Finding the strain along [1-100] under uniaxial stress that gives Re (hcp) the right volume per atom

To settle which strain along [1-100] under uniaxial stress yields a volume per atom of 15.020 Å³ for Re (hcp), within 0.010 Å³, a series of PBE calculations was run in GPAW 26.7.0. Runs are available at -1.6, -0.8, 0, +0.8 and +1.6 % and at no other settings.

Starting at 0 %, the calculation returns 14.912 Å³. It is known that stretching a crystal usually gives it more volume. Since the value found so far is too low, the search shifts accordingly to +0.8 %, where the result is 14.962 Å³. A linear estimate from the last two runs points to roughly +1.73 %, so the next run uses the nearest available setting, +1.6 %, and yields 15.015 Å³. This is within the tolerance of the target value, so no further runs are needed.